# Tuning the mean nearest-neighbour distance of Pd2BiSb (P-6m2) through the thickness of a film with (11-20) faces

Using VASP and PBE, we look for the thickness of a film with (11-20) faces at which the calculated mean nearest-neighbour distance of Pd2BiSb (P-6m2) equals 2.726 Å, allowing a deviation of 0.002 Å. For this task, the runs have been set up at 4.2, 6.3, 8.4 and 10.5 Å and at no other settings.

At 6.3 Å, where we start, the calculation gives 2.705 Å. Because the result is too low and a single run says nothing about the direction, we add a run at 10.5 Å. The result is 2.726 Å. This lies within the tolerance of the target, so the search ends here.